For AuSn (NiAs type) we are looking for the share of Au replaced by Ni that gives a volume per atom of 17.890 Å³, with a tolerance of 0.300 Å³. The calculations use r2SCAN in the unnamed code. The settings we can run are 0, 16.7, 50, 83.3 and 100 %, and those are the only ones available to us.

At 100 %, our first calculation comes out at 17.001 Å³.

Since the first run sat at one end of the range and its value was already too low, there is only one direction left to go. So we move to 83.3 %, which gives 17.888 Å³.

Close enough, so no further runs are needed.